**Which biaxial strain in the (010) plane gives SrGa2Se4 (Cccm) the mean nearest-neighbour distance we want?**

Using PBEsol in VASP, I look for the biaxial strain in the (010) plane at which the mean nearest-neighbour distance of SrGa2Se4 (Cccm) equals 2.515 Å, within 0.001 Å. You can choose among -1.2, 0, +1.2 and +2.4 %, since these are the settings at which runs can be done.

The first calculation is at 0 %. It gives 2.524 Å.

With the value too high, I look at what we know: stretching a crystal usually moves its atoms apart. This points me to -1.2 %, and that run gives 2.515 Å. That is close enough to 2.515 Å, and the search ends.